It is to be found which of 13 crystals that contain silver reaches a formation energy of −2.0421 eV/atom to within 0.0900 eV/atom. For this, RPA@r2SCAN calculations in VASP 6.6.1 are run on one candidate at a time. All calculations were performed on structures previously relaxed with r2SCAN. The mean atomic mass of each candidate is already known and is listed below.

| candidate | structure | mean atomic mass (u) |
|---|---|---|
| AgPd | R-3m | 107.15 |
| Al2AgAuO4 | P-6m2 | 52.85 |
| Y2CuAgO4 | P-6m2 | 51.65 |
| AgAuO2 | R-3m | 84.21 |
| Ga2CuAgO4 | P-6m2 | 46.86 |
| CuAg | WC type | 85.71 |
| AgGaS2 | R-3m | 60.43 |
| AgPtMo2 | Pmm2 | 123.71 |
| Ca2AgO3 | C2/m | 39.34 |
| AlAgO2 | P3m1 | 41.71 |
| AlAgS2 | P3m1 | 49.74 |
| AlAgO2 | R-3m | 41.71 |
| AgPd2Sn | Heusler | 109.86 |

Earlier results for crystals that contain silver show that those with a higher mean atomic mass mostly have a higher formation energy. This trend is used to guide the choice of candidates.

1. A first calculation was made for Y2CuAgO4, giving −2.5791 eV/atom.
2. The value is too low. The search moves to a higher mean atomic mass. For AgGaS2, with 60.43 u, the result is −0.5676 eV/atom.
3. From a straight line through the last two points, the target is expected at a mean atomic mass of about 53.99 u. The run was made for Al2AgAuO4, whose mean atomic mass of 52.85 u is closest, giving −2.1659 eV/atom.

At this stage the search is considered complete, with no crystal found. The results so far, read together with the search rule, point to a mean atomic mass between 52.85 u and 60.43 u. No untried candidate is located in that range. Of all the results, the one for Al2AgAuO4 came closest, at −2.1659 eV/atom. The total effort amounted to three runs.